Searching crystals that contain gallium for a crystal with a target minimum direct gap

I wanted to find which of 14 crystals that contain gallium has a minimum direct gap of 2.361 eV, within 0.100 eV, calculating the minimum direct gap for one candidate at a time with LDA in CP2K. All structures used here had first been relaxed with PBE. Below, each candidate is shown with its mean atomic mass, known in advance.

```
candidate,structure,mean atomic mass (u)
GaInN2,R-3m,53.14
ScGaO3,R-3,32.54
Ga3InP4,R3m,55.99
Al2GaN3,P-3m1,27.62
Al2GaIn4P7,R3m,57.13
Al4Ga3As7,R3m,60.11
Al3Ga2As2P3,Imm2,46.32
LaGaO3,R-3c,51.33
Y3GaN4,P3m1,49.06
CaLaGaO4,I4mm,44.67
YSc2GaN4,I4/mmm,38.07
AlGaS3,C2/m,38.58
Ga2AsP,Pmc2_1,61.34
GaAl3N4,P3m1,25.84
```

I guide the choice by a trend seen in earlier results for crystals that contain gallium: those with a higher mean atomic mass mostly have a smaller minimum direct gap.

Starting candidate: YSc2GaN4, result 0.447 eV. To bring the value up, I picked GaAl3N4, with a lower mean atomic mass (25.84 u), and got 3.196 eV. By a linear estimate from the last two results, the target corresponds to a mean atomic mass near 29.55 u. The closest candidate left is Al2GaN3, at 27.62 u. It gave 2.373 eV. This crystal is the one I was looking for.